Finding the pressure that gives TiMnO3 (R3c) a chosen maximum atomic spin moment

This entry seeks the pressure at which TiMnO3 (R3c) has a maximum atomic spin moment of 3.98 μB. A deviation of 0.01 μB is accepted. The runs use PBEsol in GPAW. Only the settings 0, 2.5, 5, 7.5 and 10 GPa are available for runs.

A first calculation at 2.5 GPa yields 4.04 μB.
The result is too high. A second point is needed to find the direction. At 7.5 GPa the value is 3.98 μB.
This lies within the tolerance, and the search ends.